This search looks for the biaxial strain in the (001) plane at which SnO (P4/nmm) has a density of 6.34 g/cm³, within 0.01 g/cm³. Each run uses PBE+D3(BJ) in the unnamed plane-wave code. Runs are available only at 0, +0.5, +1 and +1.5 %.

The search starts at 0 %. The result is 6.39 g/cm³. The last result was too high. The next setting was chosen on the side indicated by a known effect. That effect is that stretching a crystal usually lowers its density. With +1 %, the value is 6.30 g/cm³.

A straight line through the last two results meets the target near +0.56 %. The run at +0.5 % gives 6.34 g/cm³. No further runs are needed. The tolerance is met.